## Crystals of two elements screened for a given shear modulus

Which of 9 crystals of two elements has a shear modulus of 59 GPa, within 4 GPa? Candidates were calculated one at a time with MACE-MPA-0 in MACE 0.3.16.

For each candidate the volume per atom was known from earlier calculations, as listed in the following table.

```
candidate  structure  volume per atom (Å³)
IrMo            R-3m                15.006
CaO        rock salt                14.105
Al5Cu           C2/m                15.558
TaNb            R-3m                18.713
CoAg          P4/nmm                14.677
TaC        rock salt                11.163
Co3Rh           Pmm2                11.918
Y2O3            C2/m                14.124
Ta5Mo3        P4/mmm                17.165
```

The choice was guided by earlier results for crystals of two elements, in which a larger volume per atom mostly went with a lower shear modulus. The first candidate was CoAg, with a shear modulus of 40 GPa. The result was too low. Next came CaO, with a smaller volume per atom of 14.105 Å³, which gave 76 GPa. A linear estimate from the last two results pointed to a volume per atom of about 14.375 Å³. The nearest remaining candidate was Y2O3 (14.124 Å³), which gave 62 GPa. Its result matched 59 GPa within the tolerance, which made it the crystal looked for.